Among 11 crystals that contain lithium, the question is which has a lattice thermal conductivity at 300 K of 18 W/(m K), within 1 W/(m K). To answer it, candidates are calculated in turn with r2SCAN in VASP. Each candidate's mean atomic mass is known from the start and appears in the following table.

\begin{tabular}{lr}
\hline
candidate & mean atomic mass (u) \\
\hline
LiBeSb (P6\_3mc) & 46 \\
LiAlC2O6 (R-3) & 15 \\
LiCdSb (P6\_3mc) & 80 \\
NaLi2LaBi2 (P-3m1) & 99 \\
LiMgSb (P6\_3mc) & 51 \\
Li6PIO5 (F-43m) & 22 \\
LiAlO2 (P4\_12\_12) & 16 \\
NaLi2LaSb2 (P-3m1) & 70 \\
Li2HfN2 (P-3m1) & 44 \\
LiIrS2 (P-3m1) & 66 \\
KLiCdTe2 (I-4m2) & 83 \\
\hline
\end{tabular}

Within crystals that contain lithium, the lattice thermal conductivity at 300 K has mostly been lower where the mean atomic mass is higher, according to earlier results. This rule, limited to crystals that contain lithium, steers the choice of candidates.

We begin with NaLi2LaSb2. Its lattice thermal conductivity at 300 K comes out as 4 W/(m K). The value is too low. A lower mean atomic mass should help, so LiAlO2 (16 u) is next. Its result is 18 W/(m K). The search ends with this crystal, after two runs.